# Worked example: searching crystals that contain aluminium for a target band gap

Our goal is a crystal with a band gap of 0.7 eV, allowing 0.1 eV either way. There are 13 crystals that contain aluminium to choose from, and each calculation, done with PBEsol+D3 in GPAW, covers one of them. We start from the volume per atom of the candidates, which earlier calculations provide:

\begin{tabular}{lrr}
\hline
candidate & structure & volume per atom (Å³) \\
\hline
AlGa3As2P2 & Cm & 21.421 \\
Al3InO6 & R3 & 9.441 \\
ZnAl2O4 & spinel & 9.441 \\
BaAl4 & I4/mmm & 22.559 \\
AlGa3P4 & P-43m & 20.296 \\
Al3SbAs2 & P3m1 & 24.547 \\
AlGaInSb3 & P3m1 & 30.157 \\
Al2GaAs3 & P3m1 & 22.624 \\
AlGa2As3 & Cc & 22.637 \\
Al3GaP4 & P-43m & 20.265 \\
Al2GaSb3 & P3m1 & 28.496 \\
AlGaCl6 & C2 & 21.633 \\
GaAl3N4 & P-4m2 & 10.742 \\
\hline
\end{tabular}

For crystals that contain aluminium, earlier results show the volume per atom and the band gap mostly moving in opposite directions, so a larger volume per atom suggests a smaller band gap. That guides our choice.

Our first calculation is for AlGaInSb3, and it gives a band gap of 0.0 eV.

Being below the target, the result points to a smaller volume per atom. For Al2GaSb3 (volume per atom 28.496 Å³), the calculation gave 0.6 eV.

That matches the target of 0.7 eV, so the search ends with this crystal.